Search over biaxial strain in the (0001) plane for Mg2ZnO3 (P-3m1): the minimum direct gap should come to 3.044 eV within 0.020 eV. Calculations: LDA, CP2K 2026.2. Calculations can be done at -2.4, -1.2, 0, +1.2 and +2.4 % only.

The first run, at 0 %, gives 2.956 eV.

The value is below the target, and the direction is not yet known. Second run at −1.2 % gives 3.049 eV.

This is within the tolerance, so the search ends.

Exactly 3.044 eV corresponds to about −1.14 %, by interpolation.